Screening crystals of three elements for a target longitudinal speed of sound

We search 14 crystals of three elements for one with a longitudinal speed of sound of 3.89 km/s. A deviation of up to 0.20 km/s is accepted. Each candidate is calculated in turn with r2SCAN in the unnamed plane-wave code.

Earlier calculations give the mean nearest-neighbour distance of each candidate. The table lists them.

\begin{tabular}{lrr}
\hline
candidate & structure & mean nearest-neighbour distance (Å) \\
\hline
NiPtAs4 & P2\_1/c & 2.4138 \\
TaW2Mo & P4mm & 2.7531 \\
TiMoC & I4\_1md & 2.0390 \\
ZnCd3Se4 & P-43m & 2.5412 \\
Hf4C3N & Pm-3m & 2.3058 \\
AlGa3O6 & R3 & 1.9014 \\
HfNbB2 & R-3m & 2.3354 \\
PtTeS & F-43m & 2.5028 \\
GeSnO4 & P-42\_1m & 1.9194 \\
In2MoO6 & P4\_2/mnm & 1.9663 \\
VMoN2 & Imm2 & 2.1116 \\
Sc5GaN6 & P-6m2 & 2.1195 \\
MgGe2O5 & Cmcm & 1.8575 \\
ZrHfO4 & I-4m2 & 2.0661 \\
\hline
\end{tabular}

We use a rule from earlier results for crystals of three elements. In these crystals, the longitudinal speed of sound mostly falls as the mean nearest-neighbour distance rises. So a larger mean nearest-neighbour distance points to a lower longitudinal speed of sound. The first crystal tried is NiPtAs4. The result is 5.30 km/s. Since the result is too high, the next candidate has a larger mean nearest-neighbour distance. It is ZnCd3Se4, whose mean nearest-neighbour distance is 2.5412 Å. The calculation gives 3.78 km/s. This crystal meets the target within the tolerance. No further candidates are needed.